GFN1-xTB calculations in tblite are used to find the share of As replaced by P at which GaAs (zinc blende) has a mean nearest-neighbour distance of 2.4583 Å, to within 0.0030 Å. The available settings are 0, 25, 50 and 75 %, and no runs can be made at other values.

Run 1 at 25 % yields 2.4692 Å.

Above target. To find the direction, a second run at 75 %: 2.4515 Å.

From a linear estimate, the target lies at about 56 %. Running the nearest setting, 50 %: 2.4592 Å.

That is near enough to 2.4583 Å, so the search ends after three runs.